The minimum direct gap of B5As2P3 (R3m) is to reach 2.51 eV, within 0.01 eV, by choice of the biaxial strain in the (0001) plane. Runs use PBEsol in VASP. Calculations can be run at 0, +1, +2 and +3 % only.

At +3 % the result is 2.24 eV. The result of the first run, made at an end of the range, is too low. Only settings on one side are left, and +1 % comes next, giving 2.53 eV. The target is enclosed by the runs at +1 % and +3 %. The run at +2 % yields 2.50 eV. The result is within the tolerance, and the search stops. By interpolation, exactly 2.51 eV corresponds to about +1.67 %.